**Finding the pressure that gives Ni6Cu2PdSn3 (P-3m1) a chosen volume per atom**

The question here is at which pressure the volume per atom of Ni6Cu2PdSn3 (P-3m1) reaches 12.991 Å³, within 0.020 Å³. I answered it with PBEsol calculations in SIESTA 5.4.2. The calculations can only be done at 0, 1.5, 3, 4.5 and 6 GPa.

At 0 GPa, the first run gives 13.078 Å³. So far the result is too high. Since pressure lowers the volume per atom, the next setting should be 3 GPa. The run with 3 GPa gives 12.881 Å³. Following a straight line through the last two points, the target lies near 1.3 GPa. The next run is therefore at 1.5 GPa. It gives 12.978 Å³. This result is within the tolerance of the target. The search ends here.